### Determination of the thickness of a film with (010) faces yielding a specified minimum direct gap for MgZn3SeS3 (Cm)

The question is at which thickness of a film with (010) faces the minimum direct gap of MgZn3SeS3 (Cm) comes to 2.681 eV, within 0.030 eV. It was answered by calculations with PBEsol using GPAW. Only the values 3.9, 5.8, 7.8 and 9.7 Å can be sampled in the calculations.

A first run was made at 7.8 Å and gave 2.624 eV.

As the value was too low and the direction of change was not yet known, a second run was made at 3.9 Å. It gave 3.108 eV.

As the target is bracketed by 3.9 Å and 7.8 Å, the next calculation was carried out at 5.8 Å, which gave 2.694 eV.

The target of 2.681 eV was thus met within the tolerance, and no further runs were made.